The task is to find, among 11 crystals that contain oxygen, a crystal with a density of 5.719 g/cm³, within 0.100 g/cm³. Candidates are calculated one at a time with r2SCAN in VASP.

Known values of mean atomic mass for all candidates are given below.

```
candidate          structure  mean atomic mass (u)
Mg2ZnCd5O8                Cm                    50
NaTi2BiO6              Fm-3m                    42
BaSr2Ti3O9              Cmmm                    40
Cr2TlBiO6               Pmm2                    61
Ba2ZrSnO6              Fm-3m                    58
TaNb3O8                 Cmmm                    49
AlGaO3      cubic perovskite                    29
Sr2TiCrO6              Fm-3m                    37
TiV3O8                    Cm                    27
AgAu3Bi4O8              Imm2                   104
Sr3Mn2O5                Immm                    45
```

Among crystals that contain oxygen, those with a higher mean atomic mass have mostly had a higher density in earlier results, and the search uses this as a guide.

First, TiV3O8 is calculated. Its density is 3.973 g/cm³. This is below the target, so the next candidate has a higher mean atomic mass: Mg2ZnCd5O8, with a mean atomic mass of 50 u. It gives 5.734 g/cm³. This matches the target within the tolerance, so this crystal is the one sought.